Among 11 crystals of space group I-4m2, one is sought whose density equals 5.28 g/cm³ to within 0.20 g/cm³. Candidates are calculated one by one with PET-MAD-S 1.6 in UPET.

Listed below is the mean atomic mass, already available, for each candidate.

```
candidate,mean atomic mass (u)
Al2BAs2P,40.93
Ga2InBi2As,124.52
In2AuBiSe2,132.26
CaMgNF,24.35
Hg3SeS2,124.14
Al2Ga3As5,63.77
NiCu8Sb3,77.70
SnSeSN2,51.55
Zn5TeSe4,77.04
AlB2PN2,17.93
MgZn2SeS2,49.69
```

In earlier results for crystals of space group I-4m2, the mean atomic mass and the density mostly rise together: a higher mean atomic mass comes with a higher density. The search uses this.

For the first candidate, Hg3SeS2, the calculated density is 7.54 g/cm³. The result exceeds the target. The next candidate should have a lower mean atomic mass, and NiCu8Sb3, at 77.70 u, is chosen. It yields 9.09 g/cm³. NiCu8Sb3 does not follow the expected trend, since its result lies further from the target. The mean atomic mass is not the only influence. The search is continued. To bring the value down, a candidate with a lower mean atomic mass is taken: AlB2PN2, at 17.93 u. The result is 3.17 g/cm³. A straight line through the two most recent points reaches the target at a mean atomic mass of roughly 39.23 u. The nearest candidate left is Al2BAs2P, at 40.93 u, and its result is 3.58 g/cm³. The result falls short of the target. The next candidate should have a higher mean atomic mass, and Zn5TeSe4, at 77.04 u, is chosen. It yields 5.37 g/cm³. This is the crystal sought. The search ends after five runs.